At which biaxial strain in the (001) plane does the Fermi velocity of InAg (C2/m) reach 12.23 ×10⁵ m/s, within 0.02 ×10⁵ m/s? Calculations with r2SCAN+SOC in the unnamed plane-wave code answer this. A run can be set up at -1.5, 0, +1.5 and +3 %, but not at any other setting.

Starting at 0 %, the calculation gives 12.42 ×10⁵ m/s. That is too high. One run does not show which way to go, so a second run is made at +1.5 %. It gives 12.22 ×10⁵ m/s. That meets the target within the tolerance, so the search finishes with two runs.